# Density across crystals of space group R-3c: finding a suitable candidate

Using MACE-MPA-0 in MACE, we calculate the density of 15 crystals of space group R-3c one by one until we find a value within 0.200 g/cm³ of 6.347 g/cm³.

Each candidate's mean atomic mass is known beforehand and appears in the table below.

\begin{tabular}{lr}
\hline
candidate & mean atomic mass (u) \\
\hline
NbCuO3 & 40.9 \\
Al2O3 & 20.4 \\
TaCuO3 & 58.5 \\
Ga2O3 & 37.5 \\
ScMnO3 & 29.6 \\
LaCrO3 & 47.8 \\
LuAlO3 & 50.0 \\
Al2S3 & 30.0 \\
LaAl7Au3 & 83.5 \\
ScAlO3 & 24.0 \\
In2O3 & 55.5 \\
CrBO3 & 22.2 \\
Li2Ta4O11 & 53.7 \\
YAlO3 & 32.8 \\
NbCu5 & 68.4 \\
\hline
\end{tabular}

Earlier results for crystals of space group R-3c show that those with a higher mean atomic mass mostly have a higher density. We use this to guide the choice of the next candidate.

Starting with Al2S3, we obtain 2.838 g/cm³.

To bring the value up toward the target, we try a higher mean atomic mass. NbCu5, at 68.4 u, gives 8.559 g/cm³.

According to a straight line through the two most recent results, the target corresponds to a mean atomic mass of about 53.6 u. The candidate closest to this value is Li2Ta4O11, with 53.7 u, and it produces 7.262 g/cm³.

A straight line through the last two results suggests a mean atomic mass near 43.3 u. NbCuO3, at 40.9 u, is the nearest remaining candidate and yields 5.865 g/cm³.

The last two results, joined by a straight line, indicate a mean atomic mass of about 45.3 u. The next candidate is therefore LaCrO3, whose mean atomic mass of 47.8 u is closest, and the calculation gives 6.460 g/cm³.

That meets the requirement, and this crystal is the one the search was after. The search took five runs.